Using r2SCAN in VASP, we look for the biaxial strain in the (010) plane that brings the volume per atom of Zr3NbMo2N6 (Cm) to 11.63 Å³, within 0.02 Å³. What we have to work with is a fixed set of settings, namely -1, -0.5, 0, +0.5 and +1 %.

The first run is at 0 %, and it comes out at 11.49 Å³. What we have so far is too low. Physics helps here: stretching a crystal usually gives it more volume. Following that, the next setting is +0.5 %, and it gives 11.57 Å³. The linear estimate from the last two runs is about +0.88 %. We take +1 %, as close as we can get, which gives 11.66 Å³. What we end up with is a target, 11.63 Å³, caught between +0.5 % and +1 %, two adjacent settings whose results both miss it by more than the tolerance. Of the two, +1 % comes closer, giving 11.66 Å³, and a linear estimate between them places the target at about +0.83 %.

If you want the whole sequence at a glance, every run so far is in the table below, in the order it was made.

| strain (%) | volume per atom (Å³) |
|---|---|
| 0 | 11.49 |
| 0.5 | 11.57 |
| 1 | 11.66 |